# Looking through crystals that contain titanium for a given Debye temperature

We look among 13 crystals that contain titanium for one with a Debye temperature of 240.3 K, within 20.0 K. The Debye temperature is calculated with PET-OMat-S in UPET 0.3.1, one candidate after another. The following table gives the mean nearest-neighbour distance for each candidate. All values come from earlier calculations.

```
candidate            mean nearest-neighbour distance (Å)
Ti3VO8 (C2/m)                                       1.96
Ti4Pd3PtGe4 (P-43m)                                 2.58
ZrTiW2Si4 (Pmm2)                                    2.59
Ti2VMn4W (R-3m)                                     2.53
Hf4TiNbN6 (P3m1)                                    2.23
Ti2NbCN2 (I4/mmm)                                   2.13
TiMo2N3 (P-6m2)                                     2.16
HfTi2Nb2C2N3 (Imm2)                                 2.19
HfTiTa2Si8 (P2)                                     2.57
Ti3Co4Cu (R-3m)                                     2.47
TiRe2 (P6_3/mmc)                                    2.70
Ti2TaSiC4 (P3m1)                                    1.99
ZrTiNb2Si8 (C222)                                   2.57
```

Among crystals that contain titanium, a larger mean nearest-neighbour distance mostly goes with a lower Debye temperature, as earlier results show. This tells us which candidates to try first. Starting with Ti2VMn4W, we obtain a Debye temperature of 463.1 K. We are above the target, so a crystal with a larger mean nearest-neighbour distance comes next. For TiRe2, with 2.70 Å, the value is 252.7 K. This is close enough to the target of 240.3 K, so this is the crystal we set out to find.